Matching a chosen density within crystals of two elements

We are looking for a crystal with a density of 6.8 g/cm³, give or take 0.3 g/cm³, among 11 crystals of two elements. Each candidate is calculated in turn with PET-OMat-S, using UPET.

The mean atomic mass of every candidate is already known and is listed below.

```
candidate	structure	mean atomic mass (u)
MoO3	P2_1/c	35.99
HfC	P6_3/mmc	95.25
Pt3P	I-4	154.05
LiAu2	P6/mmm	133.63
RhRu5	C2/m	101.38
Ga3Mo2	P4/m	80.21
CuPt	Amm2	129.31
TaNb	CsCl type	136.93
Ni4Rh	R-3m	67.54
Zr3N2	R-3c	60.34
CaAg3	Cu3Au type	90.92
```

Among crystals of two elements, a higher mean atomic mass has mostly gone with a higher density in earlier results. The search uses this as a guide.

1. A first run on Ga3Mo2 returns a density of 8.6 g/cm³.
2. As the result is above the target, the next candidate should have a lower mean atomic mass. Zr3N2, at 60.34 u, comes out at 6.9 g/cm³.

This crystal is the one sought, and the search ends.